## Finding the shear strain between [110] and [001] that gives WO3 (ReO3 type) a wanted minimum direct gap

At which shear strain between [110] and [001] does the minimum direct gap of WO3 (ReO3 type) reach 1.509 eV, within 0.009 eV? To answer this, calculations with LDA in Quantum ESPRESSO 7.5 are run at several settings. The calculations, however, can only be carried out at 0, +1.5, +3 and +4.5 %, and at no other settings.

At 0 %, the initial run gives a value of 1.608 eV.

The first run already used a setting at one end of the available range, and its value came out too high. Only settings on one side of it are therefore left to try, so the search moves on to +1.5 %, which gives 1.575 eV.

Drawing a straight line through the two latest results, we expect the target near +4.5 %. We therefore run at +4.5 %, the closest setting available, and obtain 1.487 eV.

With the target enclosed by the runs at +1.5 % and +4.5 %, the next choice is +3 %, between these two settings. There the result is 1.534 eV.

Between the neighbouring settings +3 % and +4.5 % the result passes the target of 1.509 eV, but neither of them lands within the tolerance. The search therefore stops here, with +4.5 % as the closest setting at 1.487 eV. Drawing a straight line between the two results, one would expect to hit the target at about +3.8 %.